At which strain along [100] under uniaxial stress does the mean nearest-neighbour distance of MgZnO2 (Pmc2_1) come to 1.966 Å, within 0.001 Å? We settle this by calculations with PET-MAD-S 1.6 in UPET. Calculations are available only at the following settings: -1.6, -0.8, 0, +0.8 and +1.6 %.

The first run, at −1.6 %, gives 1.962 Å.
The value so far is too low. Since stretching a crystal usually moves its atoms apart, the next setting to try is 0 %, which gives 1.966 Å.
Since this agrees with 1.966 Å within the tolerance, the search is complete after two runs.